At which biaxial strain in the (0001) plane does the maximum zone-centre phonon frequency without LO shift of Ga4Te3S (P3m1) come to 294.17 cm⁻¹, within 0.70 cm⁻¹? To answer this, PBE+D3(BJ) calculations are run in VASP at several settings. Calculations are possible at -3, -2, -1 and 0 %. Settings in between these values are not covered.

The starting point is 0 %, and the result there is 290.14 cm⁻¹. Because the first run was made at an extreme setting and came out too low, every remaining choice lies on one side of it. The workflow therefore moves to -2 %, and this run returns 295.49 cm⁻¹. The target falls between the results for -2 % and 0 %, so a setting between them is chosen next: -1 %, which gives 291.76 cm⁻¹. Since -2 % and -1 % are neighbours among the available settings and their results bracket 294.17 cm⁻¹ without either being within the tolerance, no setting satisfies the search. The best available is -2 %, at 295.49 cm⁻¹. Linear interpolation gives about -1.6 % for the target.

All of the runs from the steps above are collected here in the order they were carried out.

| strain (%) | max. phonon at Γ, no LO shift (cm⁻¹) |
|---|---|
| 0 | 290.14 |
| -2 | 295.49 |
| -1 | 291.76 |